### Screening films that contain tin for a target maximum atomic spin moment

This search looked for a crystal among 9 films that contain tin whose maximum atomic spin moment was 0.626 μB to within 0.100 μB. Each candidate was calculated separately with PBE in CP2K. The crystal structures had been relaxed with PBEsol before these calculations.

For each candidate, density of states near the Fermi level was available from earlier calculations and is shown here.

```
candidate      crystal structure                     film  DOS within 0.2 eV of the Fermi level (states/eV per atom)
Fe3Sn(0001)                    –   8 Å, Sn at the surface                                                       0.77
GaFe6Sn(0001)                  –   8 Å, Ga at the surface                                                       0.85
MnNi2Sn(110)             Heusler                    8.4 Å                                                       0.61
Mn3Sn(0001)             P6_3/mmc                    4.2 Å                                                       1.19
CoSn(10-10)               P6/mmm                   10.5 Å                                                       0.87
MnSn2(101)                I4/mcm                    4.1 Å                                                       0.70
Fe6SiSn(0001)                  –   8 Å, Si at the surface                                                       0.78
NiSnTe2(001)                   –  13 Å, Ni at the surface                                                       0.86
Ti3Sn(110)                 Fm-3m                    4.6 Å                                                       1.27
```

For films that contain tin, earlier results indicated that maximum atomic spin moment mostly fell as density of states near the Fermi level rose, with a higher density of states near the Fermi level giving a smaller maximum atomic spin moment. Candidates were chosen accordingly.

The first calculation, for GaFe6Sn(0001), gave 2.682 μB.

To bring the value down toward the target, Mn3Sn(0001) was taken next for its higher density of states near the Fermi level of 1.19 states/eV per atom. The result was 3.241 μB.

Mn3Sn(0001) went against the expected trend, moving the result away from the target. Since density of states near the Fermi level did not account for this alone, the search continued. Being too high, the value called for a crystal with a higher density of states near the Fermi level. Ti3Sn(110), at 1.27 states/eV per atom, was chosen and gave 0.562 μB.

This crystal met the tolerance, and the search ended with it. In total, three runs were made.